The question is at which biaxial strain in the (0001) plane the density of Li3LaBi2 (P-3m1) comes to 6.29 g/cm³, within 0.02 g/cm³. It was answered by calculations with PET-OMat-S using UPET. No settings other than -2, -1, 0, +1 and +2 % can be used in the calculations.

The search was begun at 0 %, where 6.47 g/cm³ was obtained. Because stretching a crystal usually lowers its density, a value that is too high indicates on which side the next setting should lie. Accordingly, +1 % was tried, with a result of 6.38 g/cm³.

By a linear estimate, the target is reached at about +2.0 %. The run at the nearest setting, +2 %, yielded 6.28 g/cm³. With this, the target was reached to within the tolerance after three runs in total.

The table below gives every run in the sequence in which it was carried out.

```
strain (%)  density (g/cm³)
0                      6.47
1                      6.38
2                      6.28
```